**Which biaxial strain in the (001) plane gives Co3Ni2Rh (Amm2) the density I want**

Goal: a density of 9.63 g/cm³ for Co3Ni2Rh (Amm2), within 0.03 g/cm³, by adjusting the biaxial strain in the (001) plane. Calculations: MACE-MPA-0, MACE. Runs are possible at -2.4, -1.2, 0, +1.2 and +2.4 % and at no other settings.

First run: 0 %, result 9.48 g/cm³.

The result so far is too low. Since stretching a crystal usually lowers its density, I moved to −1.2 %, which gives 9.63 g/cm³.

That is within the tolerance, so the search ends here.